# Finding a crystal with the wanted maximum zone-centre phonon frequency without LO shift among crystals that contain sulfur

The question: which of 14 crystals that contain sulfur has a maximum zone-centre phonon frequency without LO shift of 312.46 cm⁻¹, within 5.00 cm⁻¹? We calculate the maximum zone-centre phonon frequency without LO shift with rVV10 in VASP, one candidate at a time.

Here is the volume per atom for each candidate, taken from earlier calculations.

| candidate | structure | volume per atom (Å³) |
|---|---|---|
| HfS2 | CdI2 type | 22.657 |
| Sb2As2S3 | R-3m | 24.387 |
| CrSBr | Pmmn | 22.526 |
| SnS2 | P6_3mc | 23.644 |
| Ge4TeSe2S | Pm | 25.802 |
| ZrTiS4 | P-3m1 | 21.318 |
| PdSeS | P2_1/c | 21.304 |
| CdZnS2 | P-6m2 | 25.475 |
| PbSb2Te2S2 | R-3m | 30.132 |
| SnS2 | CdI2 type | 23.545 |
| PtS2 | CdI2 type | 19.119 |
| TiTeS | P3m1 | 23.905 |
| SiS2 | CdI2 type | 18.616 |
| HfSeS | P3m1 | 24.239 |

Earlier results give a guide for crystals that contain sulfur: when the volume per atom is larger, the maximum zone-centre phonon frequency without LO shift is mostly lower.

First up is CrSBr, with a maximum zone-centre phonon frequency without LO shift of 339.90 cm⁻¹. Above the target, so we choose SnS2 (CdI2 type), whose volume per atom of 23.545 Å³ is larger, and obtain 314.44 cm⁻¹. Close enough to 312.46 cm⁻¹. This crystal is the one we were after.